### Finding the pressure that gives Pd2Si (P6_3/mmc) the wanted density

At which pressure does Pd2Si (P6_3/mmc) have a density of 9.89 g/cm³? We accept a deviation of 0.04 g/cm³. The calculations use r2SCAN in VASP. You can run the calculation at 0, 5, 10, 15 and 20 GPa, but at no other setting.

The first run is at 15 GPa. It gives 10.11 g/cm³.

With 10 GPa we get 9.90 g/cm³. We chose this setting because the last value was too high and pressure raises the density. That meets the target of 9.89 g/cm³. No more runs are needed.